# Adjusting the pressure to obtain a target volume per atom for HfW3Mo2N6 (P-3m1)

To locate the pressure giving a volume per atom of 9.62 Å³ (within 0.02 Å³) for HfW3Mo2N6 (P-3m1), a series of LDA calculations was run in SIESTA 5.4.2. The grid of settings comprised 0, 4, 8 and 16 GPa only.

The search began at 0 GPa, where the value was 9.98 Å³. The result was too high. It is known that pressure lowers the volume per atom. The search therefore moved to 8 GPa, and this run gave 9.78 Å³. According to a linear estimate based on the last two runs, the target lay at about 14.4 GPa. The next run was therefore made at 16 GPa, giving 9.61 Å³. This agreed with the target of 9.62 Å³ within the tolerance, and no more runs were needed after three runs.